# Which of the crystals of space group R-3m that contain chlorine has the effective hole mass we want?

The task is to find, among 8 crystals of space group R-3m that contain chlorine, a crystal whose effective hole mass is 1.35 mₑ within 0.02 mₑ. I run r2SCAN in GPAW for one candidate after another. Here is the band gap of each candidate, as known from previous calculations.

| candidate | band gap (eV) |
|---|---|
| RbICl2 | 2.352 |
| Rb2LiLuCl6 | 5.859 |
| Ga4Cl7 | 3.351 |
| CsICl2 | 2.545 |
| Cs2LiInCl6 | 3.968 |
| KICl2 | 2.347 |
| CsNaCl2 | 5.290 |
| K2LiLuCl6 | 5.736 |

Earlier results for crystals of space group R-3m that contain chlorine show that those with a larger band gap mostly have a larger effective hole mass. I use this to choose the next candidate.

My first calculation is for Rb2LiLuCl6, which gives 1.69 mₑ. This is too high, so I take a crystal with a smaller band gap next: CsNaCl2, whose band gap is 5.290 eV. It gives 1.36 mₑ. That fits 1.35 mₑ within the tolerance, and the search ends after two runs.